## Finding a suitable formation energy among crystals that contain tantalum

This example shows how to search 10 crystals that contain tantalum for a formation energy of -0.9569 eV/atom, to within 0.1000 eV/atom, by calculating the formation energy of one candidate at a time with r2SCAN in the unnamed plane-wave code. From earlier calculations we already know the mean nearest-neighbour distance of each candidate:

```
candidate	structure	mean nearest-neighbour distance (Å)
TiTa8NbMo2	P-1	2.7636
Ba2TaBiO6	C2/m	2.1713
Ta2N	P-31m	2.1462
TiTaGe	I4/mmm	2.6355
TaAlCoRh	P4mm	2.5406
TiTa2Al	P4/mmm	2.8112
Ca2ScTaO6	Fm-3m	2.1431
TaP	WC type	2.5324
TaSi3C4	P3m1	1.9192
Ta3W2N5	P-6m2	2.2077
```

In earlier results for crystals that contain tantalum, the mean nearest-neighbour distance and the formation energy mostly rise together, with a larger mean nearest-neighbour distance going with a higher formation energy. This tells us which candidate to pick.

Our first calculation is for TaAlCoRh, and it gives -0.5666 eV/atom.

We are above the target, so we go to TaP, whose mean nearest-neighbour distance is smaller at 2.5324 Å. This gives -1.0206 eV/atom.

This is within the tolerance, so this crystal is the one we were looking for.